The question is which of 14 crystals that contain chlorine has a density of 6.2 g/cm³, within 0.2 g/cm³. It is answered by calculating the density of the candidates one by one, with LDA in SIESTA.

The mean atomic mass of each candidate is already known and is listed in the following table.

```
candidate	structure	mean atomic mass (u)
In2BrClO2	Pmm2	62.8
CuPb2Cl2O2	I4/mmm	83.0
PtIClO8	R3	44.1
LiAlNCl	R3m	20.8
CuBiSCl2	Cmcm	75.1
NbSbCl	R3m	83.4
LiCl	wurtzite	21.2
CsRbInAgCl6	F-43m	65.4
MgZnCl4	C2/m	38.6
Li3Ag3BrCl5	P3m1	50.1
Ag2Cl	CdI2 type	83.7
Mg2Zn2Br3Cl5	P1	49.7
Mg4AsBr3Cl2	P-62m	48.3
BaSr3Cl8	Pm-3m	57.0
```

Earlier results for crystals that contain chlorine show that those with a higher mean atomic mass mostly have a higher density. This is used to guide the choice of the next candidate.

A value of 7.9 g/cm³ is obtained for Ag2Cl, the first candidate. A lower mean atomic mass should bring the value down, so CsRbInAgCl6 is chosen, with 65.4 u. Its result is 4.2 g/cm³. From the last two results, a straight line suggests a mean atomic mass of about 75.3 u. The candidate closest to this is CuBiSCl2, with 75.1 u, and a value of 6.2 g/cm³ is found. Since the result is close enough to the target, 6.2 g/cm³, this crystal is taken as the answer.